Fe5Co4Ni (Cmmm): volume per atom controlled by biaxial strain in the (001) plane

The aim was to find the biaxial strain in the (001) plane for which the volume per atom of Fe5Co4Ni (Cmmm) equals 10.987 Å³ within 0.007 Å³. All runs used PBEsol in VASP. Calculations are available only at the following settings: 0, +0.8, +1.6 and +2.4 %.

We began at 0 %, which yields 10.964 Å³.

It is known that stretching a crystal usually gives it more volume. As the value so far was too low, the search moved to +1.6 %, where the result was 11.042 Å³.

Drawing a straight line through the two most recent runs gives an estimate of about +0.47 %. The nearest setting available is +0.8 %, which yields 10.990 Å³.

The result is within the tolerance, so no further runs were required.